## Biaxial strain in the (001) plane as a control on the mean nearest-neighbour distance of Y2Zr2O7 (Fd-3m)

This section traces a search for the biaxial strain in the (001) plane at which the mean nearest-neighbour distance of Y2Zr2O7 (Fd-3m) equals 2.1189 Å, within 0.0010 Å, based on r2SCAN calculations performed in the unnamed plane-wave code. No settings other than -2.4, -1.6, -0.8 and 0 % were considered in the runs.

The first run, at -0.8 %, gives 2.1274 Å. The current value is too high, and the physics offers a clear guide here: stretching a crystal usually moves its atoms apart. Following this, the search turns to -1.6 %, where the value is 2.1213 Å. That moved toward the target without reaching it. Continuing in the same direction to -2.4 % gives 2.1153 Å. No available setting meets the target of 2.1189 Å within the tolerance. The results for the neighbouring settings -2.4 % and -1.6 % bracket it, but both miss. Of the two, -1.6 % comes closest, giving 2.1213 Å, and linear interpolation places the target at roughly -1.92 %.

The following table summarizes each of the runs described above, in order of execution.

```
strain (%)  mean nearest-neighbour distance (Å)
-0.8                                     2.1274
-1.6                                     2.1213
-2.4                                     2.1153
```